For Rb2Te (antifluorite), a mean nearest-neighbour distance of 3.7003 Å is wanted, with a tolerance of 0.0007 Å. The strain along [001] under uniaxial stress is changed from run to run, and the mean nearest-neighbour distance is calculated each time with r2SCAN in VASP. For this question, the settings at which runs can be carried out are -3, -2, -1 and 0 %, and no others.

A value of 3.6962 Å is found in the first run, which is made at −2 %. The result obtained so far is too low. This can be corrected by using the fact that stretching a crystal usually moves its atoms apart. On that basis 0 % is chosen, giving 3.7057 Å. If a straight line is drawn through the last two results, the target is reached at about −1.1 %. The run is made at the nearest available setting, −1 %, and gives 3.7008 Å. The result is close enough to the target, 3.7003 Å, and no further runs are needed. In total, three runs were made.